We look for a crystal among 14 films that contain indium whose band gap is 2.61 eV, to within 0.07 eV. Each candidate is calculated separately with PBE, using the unnamed plane-wave code. The following table gives, for each candidate, the mean nearest-neighbour distance as found in earlier calculations.

| candidate | crystal structure | film | mean nearest-neighbour distance (Å) |
|---|---|---|---|
| TaInO4(001) | P2/c | 5.2 Å | 1.9161 |
| In4As2PN(010) | Cm | 4.1 Å | 2.3361 |
| InSb(100) | I-4m2 | 17.9 Å | 3.0350 |
| AlGaIn3As3N2(010) | Cm | 5.8 Å | 2.1693 |
| CuInS2(11-20) | P6_3/mmc | 7.9 Å | 2.2543 |
| InBP2(11-20) | P3m1 | 7.3 Å | 2.0998 |
| Y2ScInN4(100) | I4/mmm | 7.2 Å | 2.2755 |
| ScInN2(11-20) | – | 7 Å, Sc at the surface | 2.0688 |
| MgIn5(10-10) | P-62m | 10.1 Å | 3.2298 |
| In2CN(11-20) | R-3m | 8.4 Å | 2.3032 |
| In3Ag2Au3Pd4(010) | Imm2 | 6.3 Å | 2.8277 |
| YScInN3(010) | – | 7 Å, Y at the surface | 2.2947 |
| Ga2InAs3(010) | Imm2 | 18.7 Å | 2.5076 |
| In2AsP(11-20) | R3m | 4.3 Å | 2.5494 |

Previous results for films that contain indium suggest a rule we can use here: a larger mean nearest-neighbour distance mostly comes with a smaller band gap. We pick candidates accordingly.

The first calculation, for Ga2InAs3(010), gives 0.45 eV.

We are below the target and go to a smaller mean nearest-neighbour distance: the calculation for ScInN2(11-20), with a mean nearest-neighbour distance of 2.0688 Å, yields 1.32 eV.

The result is below the target. We therefore choose a candidate with a smaller mean nearest-neighbour distance, namely TaInO4(001) (1.9161 Å), and obtain 2.65 eV.

That meets the target of 2.61 eV, so the search stops with this crystal.